## On the biaxial strain in the (100) plane needed for a given density in TiSi (Cmmm)

Calculations with PBE in GPAW are used to find at which biaxial strain in the (100) plane the density of TiSi (Cmmm) comes to 4.18 g/cm³, within 0.01 g/cm³. Runs could be performed at 0, +1, +2 and +3 % and at no other settings.

Starting at 0 %, the value obtained is 4.31 g/cm³. The value so far was too high. Since stretching a crystal usually lowers its density, the next run moved to +1 %, which gave 4.27 g/cm³. A straight line through the last two runs reaches the target at about +3.2 %. The nearest available setting is +3 %, which gives 4.18 g/cm³. Since this is within the tolerance of the target value, the search was complete after three runs.